Target: a mean nearest-neighbour distance of 2.5377 Å for GeSe (single layer), within 0.0006 Å. Setting varied: biaxial strain in its plane. Each run is calculated with PBE in CP2K 2026.2. The set of permitted settings is limited to -2, -1, 0, +1 and +2 %.

At -2 %, the first run yields 2.5483 Å.
With the first run at an end of the range and its value too high, only one direction is left to explore. The workflow continues with 0 %: 2.5418 Å.
Drawing a straight line through the last two results puts the target near +1.3 %. The next run uses +1 % and gives 2.5389 Å.
The direction was right, the step too small. Continuing to +2 % gives 2.5361 Å.
Between +1 % and +2 % the result passes the target of 2.5377 Å, but both values stay outside the tolerance and no further setting is available. The best result is 2.5389 Å, at +1 %. A straight line through the two results reaches the target at about +1.4 %.